The target is a mean nearest-neighbour distance of 2.629 Å, within 0.020 Å. There are 12 crystals of space group R3m that contain phosphorus to choose from. Candidates are calculated one by one, using r2SCAN in VASP.

The mean atomic mass is already available for all candidates. The table gives it.

```
candidate    mean atomic mass (u)
Al5As2P3                     37.8
Al2Ga2InP5                   46.3
BaPH                         56.4
In5As2P2N                    80.0
AlInSbP                      73.6
In5As4P                      90.5
AlIn4P5                      64.1
B5As4P                       38.5
Al2Ga3P5                     41.8
Al5SbP2N2                    34.7
BSbAsP                       59.6
Ga2In3As3P2                  77.1
```

Earlier results cover crystals of space group R3m that contain phosphorus. In them, the mean nearest-neighbour distance is mostly larger where the mean atomic mass is higher. This helps decide which candidate to try.

First comes Al2Ga2InP5. Its result is 2.378 Å. This lies below the target. A higher mean atomic mass should help. AlIn4P5 is taken next, with a mean atomic mass of 64.1 u. The result is 2.493 Å. Use a straight line through the two latest results. It suggests a mean atomic mass of about 85.2 u. The nearest candidate left is In5As2P2N, at 80.0 u. It gives 2.461 Å. The result for In5As2P2N moved away from the target. This goes against the rule of thumb. So the mean atomic mass is not all that counts. The search goes on. As the result lay below the target, In5As4P was taken next for its higher mean atomic mass of 90.5 u, and it gave 2.617 Å. The search ends here. This crystal is the one sought.